Goal: a Fermi velocity of 4.3 ×10⁵ m/s, within 0.1 ×10⁵ m/s, among 10 crystals that contain iron. Candidates are calculated singly with TPSS in VASP 6.6.1. The geometries are those obtained by relaxing each crystal with PBEsol.

The mean atomic mass of each candidate is already known and is listed below.

```
candidate  structure  mean atomic mass (u)
Fe2CoNi       P4/mmm                    57
Fe2CoPd         Cmmm                    69
Fe2CoPt         Cmmm                    91
Mn2FePd       P4/mmm                    68
Fe2CoNi         Pmmm                    57
FePd       NiAs type                    81
Fe2CoNi         Cmmm                    57
FeCo3           Pmm2                    58
Mn2FeCo       P4/mmm                    56
FeCoNiPt        Pmmm                    92
```

Earlier results hold a useful trend for crystals that contain iron. Their Fermi velocities mostly rise with their mean atomic masses, so a higher mean atomic mass points to a higher Fermi velocity, and this guides the choice.

We start with Fe2CoPd and obtain 3.2 ×10⁵ m/s.

Below the target: the next choice is FeCoNiPt, with a higher mean atomic mass of 92 u, giving 4.3 ×10⁵ m/s.

This crystal is the one sought, and the search ends.